### Target transverse strain for TaNbP2 (Pmm2): search over strain along [100] under uniaxial stress

For TaNbP2 (Pmm2), the strain along [100] under uniaxial stress giving a transverse strain of -0.11 % within 0.03 % is located by calculations with PBEsol in VASP 6.6.1. Runs can be performed at -1, -0.5, +0.5 and +1 %, and at no other setting.

A first calculation at -0.5 % gives 0.13 %.

It is known that a crystal that is stretched in one direction usually shrinks across it. As the value was too high, the search moved to +0.5 %, and the result was -0.13 %.

This lies within the tolerance of the target value, and the search ends here.